Search over strain along [0001] under uniaxial stress for a prescribed volume per atom of TaNbC2 (R-3m)

To identify the strain along [0001] under uniaxial stress giving a volume per atom of 11.395 Å³ (tolerance 0.005 Å³) for TaNbC2 (R-3m), we performed MACE-MPA-0 calculations in MACE at several settings. Runs are available at 0, +0.75, +1.5 and +2.25 % and at no other settings.

We began at 0 %, which yields 11.324 Å³. Because stretching a crystal usually gives it more volume, a result that is too low points towards +1.5 %. The calculation at that setting gives 11.392 Å³. As this falls within the tolerance, the search stops, having taken two runs in total.